# Band gap of In6Se5S (single layer) as a function of strain along a shortest lattice vector under uniaxial stress

This part of the data set records a search for the strain along a shortest lattice vector under uniaxial stress that brings the band gap of In6Se5S (single layer) to 2.05 eV, to within 0.01 eV, using calculations with r2SCAN in the unnamed code. Calculations in this data set can be run only at -2, -1, 0, +1 and +2 %, and no intermediate settings are available.

The first run, at +2 %, gives 1.83 eV.

The search began at one end of the settings, where the result turned out too low. Only one direction was left open after that, and the following run, at 0 %, gave 1.98 eV.

From a straight line through the previous two points, the target should lie at about -0.9 %. The run at -1 %, the closest setting available, returns 2.04 eV.

As this lies within the tolerance of the target, the search ended at this point.